**Films that contain aluminium: picking a crystal with the desired ionisation energy**

The question is which of these 8 films that contain aluminium has an ionisation energy of 5.675 eV, within 0.030 eV. The ionisation energy is calculated with rSCAN in VASP, one candidate at a time. Before these calculations, the structures had been relaxed with PBE.

Earlier calculations give the band gap for every candidate, listed below.

```
candidate        crystal structure                     film  band gap (eV)
AlGaPN(11-20)                 P3m1                    8.9 Å          0.846
GaAl3N4(11-20)                P3m1                    7.9 Å          2.740
AlSb(110)              zinc blende                   15.4 Å          0.812
Al5As2P3(11-20)                R3m                    7.9 Å          1.588
Al5As3P2(11-20)                R3m                    6.0 Å          0.555
Al2AsP(11-20)                  R3m                    9.9 Å          1.192
Al5Sb2As3(110)                   –  10 Å, Sb at the surface          0.528
AlAs(110)                        –  10 Å, As at the surface          1.109
```

The choice follows a trend seen in earlier results for films that contain aluminium: those with a larger band gap mostly have a higher ionisation energy as well. The search begins with Al2AsP(11-20), which gives 5.810 eV. To bring the value down, the next candidate has a smaller band gap: AlGaPN(11-20) (0.846 eV). The result is 5.419 eV. Drawing a straight line through the last two results gives a band gap of roughly 1.073 eV. The closest remaining match is AlAs(110) at 1.109 eV, with a result of 5.659 eV. That matches the target within the tolerance, so the search stops with this crystal.